The effective hole mass of LuYSi2O7 (C2) depends on the strain along [001] under uniaxial stress. Target: 2.34 mₑ, tolerance 0.02 mₑ. Each run is a TPSS calculation in VASP 6.6.1. We can run at -1.6, -0.8, 0, +0.8 and +1.6 % and at no other setting.

First run, at 0 %: 2.44 mₑ.

That is too high. One run does not show which way to go, so a second run is made at +0.8 %. It gives 2.54 mₑ.

A straight line through the last two runs reaches the target at about -0.80 %. The nearest available setting is -0.8 %. It gives 2.35 mₑ.

The target was 2.34 mₑ. This result is within the tolerance, so the search stops.

Run log, in chronological order:

| strain (%) | hole mass (mₑ) |
|---|---|
| 0 | 2.44 |
| 0.8 | 2.54 |
| -0.8 | 2.35 |